Which of 8 films that contain tin has a band gap of 1.28 eV, within 0.05 eV? We calculate the band gap of one candidate at a time with PBE in VASP 6.6.1.

Earlier calculations already give the mean nearest-neighbour distance of each candidate, listed below.

| candidate | crystal structure | film | mean nearest-neighbour distance (Å) |
|---|---|---|---|
| Mg2SiSnN4(100) | I-4 | 4.7 Å | 1.90 |
| ZnFeNiSn(110) | P4mm | 6.4 Å | 2.54 |
| PdSn(100) | Pnma | 9.3 Å | 2.71 |
| Ti2SnC(11-20) | P6_3/mmc | 7.9 Å | 2.27 |
| CdPt2Sn(11-20) | P-6m2 | 4.1 Å | 2.68 |
| TiSnPb2O6(100) | I4/m | 8.5 Å | 2.06 |
| PtSnSe4(110) | Imma | 10.9 Å | 2.53 |
| HgSnPN(11-20) | P3m1 | 3.9 Å | 2.13 |

For films that contain tin, earlier results link the two properties in opposite directions: where the mean nearest-neighbour distance is larger, the band gap is mostly smaller. That pattern steers the search.

PtSnSe4(110) goes first, with a band gap of 0.40 eV. To raise the value, we try HgSnPN(11-20), with a mean nearest-neighbour distance of 2.13 Å, which is smaller. It returns 1.25 eV. That matches the target of 1.28 eV, and the search ends after two runs.